MgZnSeS (R3m): determination of the biaxial strain in the (10-10) plane required for a specified strain normal to the plane

The task is to find the biaxial strain in the (10-10) plane at which the strain normal to the plane of MgZnSeS (R3m) reaches -2.7 %, to within 0.3 %. Calculations with CHGNet 0.3.0+D3(BJ) in the chgnet package are used to answer it. Calculations can only be run at the following settings: -2, -1, +1 and +2 %.

A first calculation at +1 % yields -1.4 %. The result stands too high, and a crystal that is stretched in a plane usually gets thinner across it. On that basis +2 % is chosen next and gives -2.8 %. The result is within tolerance of the target of -2.7 %, and the search closes here.